We look for a crystal among 15 crystals that contain silver with a Debye temperature of 279.89 K. A result within 7.00 K counts. Each candidate is calculated on its own with PET-MAD-S 1.6 in UPET. For each candidate, the volume per atom is already known from earlier calculations. The table shows these values.

| candidate | structure | volume per atom (Å³) |
|---|---|---|
| Ba2Ag2BiSb | P-3m1 | 32.523 |
| LaGa3Ag | I-4m2 | 20.273 |
| Mg4Ga2Ag2Se7S | Pm | 25.215 |
| Mg2AgAu | P4/mmm | 17.629 |
| Ag9AuBi2 | Cmmm | 19.420 |
| TiAg3 | Imm2 | 17.014 |
| AlGaAg2S4 | I-4 | 21.401 |
| ZrAg | R-3m | 20.416 |
| Ca2AgPb | Amm2 | 28.925 |
| Cs2AgAsCl6 | P4/mmm | 28.680 |
| MgAgP | P4/nmm | 17.634 |
| NaScAg2AsP | P321 | 18.982 |
| CuAg3 | Cu3Au type | 15.969 |
| Sc2AgSnN4 | P-6m2 | 13.818 |
| Li4AgBr2Cl3 | Immm | 19.453 |

The choice was guided by earlier results for crystals that contain silver. In that group, those with a larger volume per atom mostly have a lower Debye temperature.

1. The first candidate is Ag9AuBi2. Its Debye temperature comes out as 157.34 K.
2. This is too low. So we pick a crystal with a smaller volume per atom: Sc2AgSnN4, with 13.818 Å³. It gives 395.81 K.
3. The last two results give a linear estimate of about 16.541 Å³ for the volume per atom. Among those left, TiAg3 is nearest, at 17.014 Å³. It gives 242.38 K.
4. From the last two results, a straight line suggests a volume per atom near 16.233 Å³. We take CuAg3, whose volume per atom is 15.969 Å³. The result is 280.20 K.

The value is close enough to 279.89 K. This crystal is the answer.